This search goes through 10 crystals that contain zinc to find one with a shear modulus of 17.62 GPa, within 1.00 GPa. The shear modulus is calculated with SevenNet-0 in SevenNet 0.13.0, one candidate at a time. Here is the mean nearest-neighbour distance of every candidate, taken from earlier calculations:

| candidate | structure | mean nearest-neighbour distance (Å) |
|---|---|---|
| Mg2Zn3CdO6 | C2 | 2.0132 |
| Na2Zn3Te4 | P-43m | 2.7963 |
| MgZnSeS | P3m1 | 2.4239 |
| SrZnSi2O6 | C2/c | 1.7631 |
| Zn4CdS5 | I-4m2 | 2.3863 |
| MgZn2CdS4 | P3m1 | 2.3997 |
| HfZn2PbO6 | R3 | 2.0438 |
| ZnSiO3 | C2/m | 1.7758 |
| La6ZnInC2 | P4/mmm | 2.8175 |
| MgZnO2 | R-3m | 2.1366 |

Since earlier results for crystals that contain zinc show that a larger mean nearest-neighbour distance mostly comes with a lower shear modulus, the mean nearest-neighbour distance gives us a hint about where to look. We begin with Mg2Zn3CdO6. Its calculated shear modulus is 37.33 GPa. Because the result is too high, we choose MgZn2CdS4, whose mean nearest-neighbour distance of 2.3997 Å is larger. Its result is 22.32 GPa. A straight line through the last two results puts the target at a mean nearest-neighbour distance of about 2.5207 Å. Among the crystals left, MgZnSeS comes nearest (2.4239 Å), and it gives 21.17 GPa. That is too high, so next is a crystal with a larger mean nearest-neighbour distance: Na2Zn3Te4, at 2.7963 Å. It gives 10.03 GPa. After four runs, it is time to take stock. The rule behind the search, together with the results we have, places the wanted mean nearest-neighbour distance between 2.4239 Å and 2.7963 Å. No candidate that is still untried lies in that range. Of everything computed, MgZnSeS came nearest, at 21.17 GPa.